**Screening of crystals of two elements for minimum direct gap**

Which of 10 crystals of two elements has a minimum direct gap of 0.953 eV, to within 0.100 eV? To answer this, the minimum direct gap is calculated for individual candidates in turn, using PBE+D4 in VASP 6.6.1. Prior to these calculations, all structures were relaxed with PBE.

The mean atomic mass of each candidate is already known and is listed below.

| candidate | mean atomic mass (u) |
|---|---|
| AlP (zinc blende) | 28.98 |
| Ga2O3 (C2/m) | 37.49 |
| CdS (wurtzite) | 72.23 |
| CdS (zinc blende) | 72.23 |
| KCl (CsCl type) | 37.27 |
| Si3N4 (Fd-3m) | 20.04 |
| Bi2Se3 (Pnma) | 130.97 |
| AgI (zinc blende) | 117.39 |
| AlAs (zinc blende) | 50.95 |
| MgO (P6_3mc) | 20.15 |

Within crystals of two elements, earlier results show a smaller minimum direct gap for most of those with a higher mean atomic mass. This serves as a guide in choosing among the candidates.

The initial candidate is MgO, which gives 3.453 eV.

With the result too high, a candidate with a higher mean atomic mass is selected, namely CdS (wurtzite) at 72.23 u. It yields 1.101 eV.

The result lies above the target, so AgI is taken next because of its higher mean atomic mass of 117.39 u. It gives 1.345 eV.

The value for AgI departs from the target in the direction opposite to that expected. Factors other than the mean atomic mass are therefore involved. The search is continued. Since the result exceeds the target, the next candidate should have a higher mean atomic mass. This is Bi2Se3 (130.97 u), which gives 0.958 eV.

This is the crystal that was sought, and the search ends.